The goal is to find, among 11 crystals of space group P3m1, one with a minimum direct gap of 2.60 eV to within 0.10 eV. We compute the minimum direct gap candidate by candidate, using PBE0 in VASP. For the structures, we used ones already relaxed with LDA, a separate method from the one used here. Here is the mean atomic mass of each candidate, which is already known:

| candidate | mean atomic mass (u) |
|---|---|
| MgZn2S3 | 41.87 |
| GaInP2 | 61.62 |
| Cd3TeS2 | 88.16 |
| Si2Ge | 42.93 |
| Ga3SbAs2 | 80.13 |
| YAlO3 | 32.78 |
| Mg2SeS | 39.91 |
| InAlN2 | 42.45 |
| GaInN2 | 53.14 |
| GaInAs2 | 83.60 |
| ZnCdSeS | 72.21 |

So for crystals of space group P3m1, earlier results say the mean atomic mass and the minimum direct gap mostly move in opposite directions. A higher mean atomic mass tends to mean a smaller minimum direct gap, and we pick on that basis.

First up is YAlO3, at 5.69 eV.

The value is too high. A crystal with a higher mean atomic mass is taken next, ZnCdSeS (72.21 u), and gives 2.51 eV.

So the search is over, since this crystal is the one being looked for.